The aim here is to find the share of Ga replaced by Al at which GaP (zinc blende) has a band gap of 1.983 eV, to within 0.010 eV. The runs were done with G0W0@PBE in VASP. Structures were relaxed with PBEsol first, and the properties were then calculated on those fixed structures with a different method. Bear in mind that we can only look at 0, 25, 50, 75 and 100 %, since those are the settings for which runs can be done here.

The search begins at 50 %, which gives 2.110 eV. The result lies above the target. To learn which way to move, a second run was made at 100 %, and it gives 2.243 eV. From the last two runs, a linear estimate places the target at about 2 %. At 0 %, the closest available setting, the result is 1.986 eV. That is close enough to the target of 1.983 eV, and the search ends.